Setting the volume per atom of ZrSnSe2S2 (P3m1) through the biaxial strain in the (0001) plane

Calculations with PET-MAD-S 1.6+D3(BJ) in UPET are used to find at which biaxial strain in the (0001) plane the volume per atom of ZrSnSe2S2 (P3m1) comes to 23.984 Å³, within 0.070 Å³. Only the settings -2.4, -1.2, 0, +1.2 and +2.4 % can be used.

We start at 0 %. The result is 24.313 Å³. So far the value is too high. We know that stretching a crystal usually gives it more volume. The search therefore moves to −1.2 % and obtains 23.963 Å³. This value is within the tolerance of the target. The search took two runs in total. For exactly 23.984 Å³, interpolation between runs gives a setting of about −1.13 %.